Finding the biaxial strain in the (001) plane at which FeNi (P4/mmm) reaches a chosen volume per atom

Calculations with PBE in VASP are used to find out which biaxial strain in the (001) plane brings the volume per atom of FeNi (P4/mmm) to 11.404 Å³, to within 0.010 Å³. No settings other than -1, -0.5, 0, +0.5 and +1 % can be used in the calculations.

Starting at -0.5 %, the calculated value is 11.228 Å³. Because stretching a crystal usually gives it more volume, and the value at this point is too low, it makes sense to move to +0.5 %. This run gave 11.343 Å³.

A linear estimate from the last two runs gives about +1.03 %. The next run is therefore made at +1 %, the nearest available setting, and gives 11.399 Å³. The result is within the tolerance, so the search is complete after three runs.